# Searching single layers for a given effective electron mass

The aim is to find, among 14 single layers, one with an effective electron mass of 0.64 mₑ, within 0.03 mₑ. Candidates are calculated one by one with PBEsol in FLEUR MaX-R8.1. All geometries come from an earlier relaxation with r2SCAN. Earlier calculations give the minimum direct gap of each candidate:

```
candidate  minimum direct gap (eV)
BaSb2Te4                     1.174
BN                           4.647
BaBi2Te4                     1.202
In2TeSe                      1.121
Ga2TeSe                      1.235
CdCl2                        3.890
CaI2                         4.360
ScGeBiSe4                    1.143
ScGeBiS4                     1.328
GaInSe2                      1.561
PdS2                         1.648
PbI2                         2.793
BaIn2Te4                     0.765
CdI2                         2.622
```

The choice is guided by earlier results for single layers: where the minimum direct gap is larger, the effective electron mass is mostly larger as well.

1. Starting with BaIn2Te4 gives 0.31 mₑ.
2. The result falls short of the target, so a crystal with a larger minimum direct gap follows. CdI2, with 2.622 eV, gives 0.47 mₑ.
3. Linear estimate: a minimum direct gap of about 4.595 eV. Nearest remaining candidate: BN, at 4.647 eV. Result: 0.93 mₑ.
4. Too high. Next comes PbI2, with a smaller minimum direct gap of 2.793 eV. Result: 0.27 mₑ.
5. A straight line through the last two results puts the target at a minimum direct gap of about 3.832 eV. CdCl2 comes nearest among those left, at 3.890 eV, and gives 0.46 mₑ.
6. Below the target. CaI2 has a larger minimum direct gap, 4.360 eV, and gives 0.64 mₑ.

That matches 0.64 mₑ within the tolerance. The search stops after six runs.